### The formation energy of crystals of four elements: a screening for a specified value

Among 12 crystals of four elements, a crystal with a formation energy of -1.81 eV/atom, within 0.10 eV/atom, is sought. Candidates are calculated one after another with PBEsol, using VASP. The following table gives, for each candidate, the mean nearest-neighbour distance taken from earlier calculations.

```
candidate   structure  mean nearest-neighbour distance (Å)
BaCaNb2O6        Amm2                               2.1332
HfAg2MoO6         R-3                               2.0177
FeNiAgPb         P4mm                               2.6893
CaLiAlCu        F-43m                               2.8606
GaInSbN          Pmm2                               2.2072
CoPdBiAs         Pmm2                               2.5065
InAgSeS           R3m                               2.7081
Sn4Te2SeS5         Cm                               2.6501
ZnSiAsP           P-4                               2.3228
MnAlCoNi         P4mm                               2.4561
LaY2AlO6       Pmn2_1                               1.9869
Co3PtSnS2        R-3m                               2.2670
```

The choice of the next candidate is guided by earlier results for crystals of four elements, in which a larger mean nearest-neighbour distance is mostly accompanied by a higher formation energy. For CoPdBiAs, the first candidate, the result is -0.12 eV/atom. The result lies above the target. Moving to a smaller mean nearest-neighbour distance, the next candidate is HfAg2MoO6 (2.0177 Å), which gives -1.86 eV/atom. With this result inside the tolerance, the search identifies this crystal as the one sought.